For NbAlO4 (P-4m2), the pressure giving a band gap of 2.245 eV, within 0.008 eV, is located through PBEsol calculations in Quantum ESPRESSO. The available settings are limited to 0, 5, 10 and 20 GPa. No other values can be run.

Starting at 5 GPa gives 2.288 eV. This is too high, and one run does not show which direction lowers it. A second run at 20 GPa gives 2.401 eV. A linear estimate from the last two runs puts the target at about -0.7 GPa. The run at 0 GPa, the closest setting, gives 2.243 eV. This is close enough to 2.245 eV. The search is complete.